# The lattice parameter a of NaInSe2 (R-3m) as a function of pressure

The aim is to find the pressure that brings the lattice parameter a of NaInSe2 (R-3m) to 3.9262 Å, to within 0.0040 Å. Calculations use PBEsol in VASP. The available settings are 0, 1, 2 and 4 GPa, and runs are limited to these.

We start at 0 GPa and obtain 3.9721 Å. The value so far is too high. Since pressure usually shortens the lattice parameters, the next run uses 1 GPa, which gives 3.9487 Å. Drawing a straight line through the last two points puts the target near 2.0 GPa. We run the closest available setting, 2 GPa, and get 3.9278 Å. Since this falls within the tolerance, no further run is needed.